Out of 9 crystals that contain carbon, one with a minimum direct gap of 2.145 eV is sought, within 0.090 eV. Each candidate is calculated in turn with LDA in Quantum ESPRESSO. Before these calculations, the structures had been relaxed with r2SCAN.

The known mean atomic masses of the candidates are listed below.

\begin{tabular}{lr}
\hline
candidate & mean atomic mass (u) \\
\hline
SrP2C (R-3m) & 40 \\
SnC (wurtzite) & 65 \\
Si2PbC3 (P6\_3mc) & 50 \\
Al4CO4 (Cmc2\_1) & 20 \\
CuCSN (P6\_3mc) & 30 \\
SiC (C2/m) & 20 \\
SrAs2C (R-3m) & 62 \\
SiC (R3m) & 20 \\
GeC (P3m1) & 42 \\
\hline
\end{tabular}

The search relies on a trend seen in earlier results for crystals that contain carbon. Those with a higher mean atomic mass mostly have a smaller minimum direct gap.

First comes SrAs2C, with a minimum direct gap of 0.747 eV.

That is too low, so the next candidate has a lower mean atomic mass: SrP2C, with 40 u. It gives 0.896 eV.

Too low. The search moves to a lower mean atomic mass and takes Al4CO4 (20 u). Its result is 3.901 eV.

A linear estimate through the last two points gives a mean atomic mass of about 32 u. The nearest candidate still untried is CuCSN, at 30 u, and it gives 2.117 eV.

This crystal meets the target, which ends the search after four runs.